### Electron affinity of single layers: locating a target value

Task: find, among 12 single layers, a crystal whose electron affinity is 5.817 eV (tolerance 0.100 eV). Method: revTPSS, program: VASP, one candidate per run. The structures used here are those relaxed with PBE. The table gives the band gap of the candidates, taken from earlier calculations.

```
candidate  band gap (eV)
TiSn2S6            0.687
GeC                2.194
PtSn2S6            1.610
GaAgBr4            1.601
Si3GeC4            2.491
Zr3Se5S            0.655
SbAsTe2Se          0.692
B2CS               1.435
MgCdI4             2.513
SnS2               1.663
MgCd3I8            2.614
SiC                2.646
```

In earlier results for single layers, the band gap and the electron affinity mostly move in opposite directions: a larger band gap, a smaller electron affinity. This trend guides the search among the candidates. The first candidate is PtSn2S6. Its electron affinity comes out at 4.833 eV. Since the value is below the target, we move to a smaller band gap and take TiSn2S6, whose band gap is 0.687 eV. The result is 5.834 eV. This is the crystal that was looked for. The search took two runs.